Search over biaxial strain in the (0001) plane for a chosen in-plane stress in SiO2 (P3_221)

The aim is to find the biaxial strain in the (0001) plane at which the in-plane stress of SiO2 (P3_221) reaches -0.915 GPa, to within 0.090 GPa. The in-plane stress is calculated with r2SCAN in VASP. Calculations are available only at the following settings: -1, -0.5, +0.5 and +1 %.

The first run, at +1 %, gives 0.883 GPa. Because more stretching needs more tensile stress, a value that is too high points the search towards -0.5 %, where the result is -0.474 GPa.

A linear estimate based on the last two runs gives about -0.99 %. Taking the nearest available setting, -1 %, the result is -0.954 GPa. This value is acceptable, being within the tolerance, and the search concludes with three runs in all.